## Which of the crystals of three elements had the minimum direct gap we wanted

The search ran over 13 crystals of three elements, looking for a minimum direct gap of 4.02 eV within 0.20 eV. Candidates were calculated one after another with GLLB-SC in GPAW. Before any of this, the crystal structures had been relaxed with PBEsol. This was the mean atomic mass we already knew for each candidate:

| candidate | structure | mean atomic mass (u) |
|---|---|---|
| NaInSe2 | R-3m | 73.94 |
| ZrSi4C5 | I-4 | 26.36 |
| ScInN2 | R-3m | 46.95 |
| Pb2SeS | C2/m | 131.36 |
| Ba2ZrO4 | I4/mmm | 61.41 |
| TiGeO4 | Imm2 | 30.75 |
| ZnPb2Se3 | P3m1 | 119.45 |
| Al2AsP | R3m | 39.96 |
| Zr3HfSe8 | P-43m | 90.33 |
| Sn4TeS7 | R3m | 68.91 |
| ZnCdTe2 | P-4m2 | 108.25 |
| SrCO3 | Pnma | 29.53 |
| NaBiS2 | I4_1/amd | 74.02 |

Earlier results for crystals of three elements showed that those with a higher mean atomic mass mostly had a smaller minimum direct gap. We used that to guide the choice. We started with Zr3HfSe8, which gave 1.39 eV. Since the result was below the target, we moved to a lower mean atomic mass and took ScInN2 (46.95 u), which gave 3.96 eV. So ScInN2 met the target, at 3.96 eV.